### Matching a target minimum direct gap within crystals of space group Cmmm that contain oxygen

Among 9 crystals of space group Cmmm that contain oxygen, you look for a minimum direct gap of 2.45 eV, with a tolerance of 0.09 eV. The calculations run one by one in GPAW 26.7.0 with PBEsol.

Previous calculations supply the formation energy of all candidates, listed below.

| candidate | formation energy (eV/atom) |
|---|---|
| TiPbO4 | −1.9596 |
| BaCaZr2O6 | −3.3140 |
| BaSrZr2O6 | −3.3653 |
| SiSn3O8 | −1.9388 |
| ZrTeO4 | −2.1736 |
| Ba3Ti2PbO9 | −2.6947 |
| TiSeO4 | −1.7535 |
| GeTeO4 | −1.2140 |
| Ba2SrZr3O9 | −3.3676 |

The choice follows a trend from earlier results for crystals of space group Cmmm that contain oxygen. Where the formation energy is higher, the minimum direct gap is mostly smaller.

TiSeO4 comes first, with a minimum direct gap of 1.16 eV. Too low, so you choose BaCaZr2O6, whose formation energy is lower at −3.3140 eV/atom. The calculation gives 3.26 eV. From a linear estimate, the target sits at a formation energy of about −2.7121 eV/atom. Ba3Ti2PbO9, with −2.6947 eV/atom, is the nearest candidate left and gives 1.95 eV. After three runs, the search stops. The results and the search rule put the formation energy of the wanted crystal between −3.3140 eV/atom and −2.6947 eV/atom. No untried candidate falls in this window, so the search returns no crystal. Of all results, Ba3Ti2PbO9 comes closest, with 1.95 eV.